# Screening indium vacancies by defect formation energy

We search 11 indium vacancies for a defect formation energy of 8.85 eV, within 0.30 eV. Candidates are calculated one by one with MACE-MPA-0 in MACE.

We already know the outward shifts of the neighbours from earlier calculations. They are:

| candidate | crystal structure | defect | mean outward shift of neighbours (Å) |
|---|---|---|---|
| In2SiGeO7 | Cm | In vacancy, cell of 32 atoms | 0.3 |
| InPt6Sb | P4/mmm | In vacancy, cell of 31 atoms | -0.1 |
| InAlSb2 | P-4m2 | In vacancy, cell of 31 atoms | -0.3 |
| In2AsP | R3m | In vacancy (next to 1 As and 3 P), cell of 27 atoms | -0.2 |
| In2O3 | Ia-3 | In vacancy (site 1 of 2), cell of 39 atoms | 0.3 |
| Li2LuIn | Heusler | In vacancy, cell of 31 atoms | -0.1 |
| Na3InO2 | Pmmm | In vacancy, cell of 23 atoms | 0.2 |
| YScInN3 | Imm2 | In vacancy, cell of 29 atoms | 0.1 |
| GaIn3O6 | R3 | In vacancy (site 1 of 3), cell of 39 atoms | 0.2 |
| In4As3P | R3m | In vacancy (site 4 of 4), cell of 31 atoms | -0.3 |
| Nb2InC | P6_3/mmc | In vacancy, cell of 31 atoms | 0.0 |

For indium vacancies, earlier results show that a larger outward shift of the neighbours mostly goes with a higher defect formation energy. This guides the choice. Starting with the In vacancy in In2AsP, we obtain 2.57 eV. That is too low. So we take a crystal with a larger outward shift of the neighbours: the In vacancy in In2SiGeO7, at 0.3 Å. It gives 8.77 eV. This crystal fits. No further candidate is needed.